I search for the pressure at which the lattice parameter a of SrSnO3 (Imma) comes to 5.704 Å, accepting a deviation of 0.006 Å. Each run is a WC calculation in SIESTA 5.4.2. Runs are only possible at 0, 2.5, 5, 7.5 and 10 GPa.

Starting at 0 GPa, I get 5.735 Å. So far the value is too high. From physics, pressure usually shortens the lattice parameters. I therefore continue with 2.5 GPa, and the result is 5.701 Å. That is close enough to the target of 5.704 Å, and I stop.